The question was at which biaxial strain in the (0001) plane the band gap of TiMnO3 (R-3) would reach 1.820 eV, within 0.010 eV. Calculations with r2SCAN in VASP were used to answer it. No settings other than -4.5, -3, -1.5 and 0 % could be used for the runs.

A first run was made at 0 %. It gave 1.915 eV. The first run used the extreme setting at one end of the available range, and its value was already too high. Only settings on one side of it could therefore bring the value down, and the next run used -1.5 %, which gave 1.856 eV.

By a linear estimate through the last two points, the target lay at about -2.4 %. At -3 %, the nearest setting that could be used, the result was 1.782 eV. No setting met the tolerance. The target of 1.820 eV fell between the results for the adjacent settings -3 % and -1.5 %, of which -1.5 % came closer with 1.856 eV. Linear interpolation placed the target at about -2.2 %.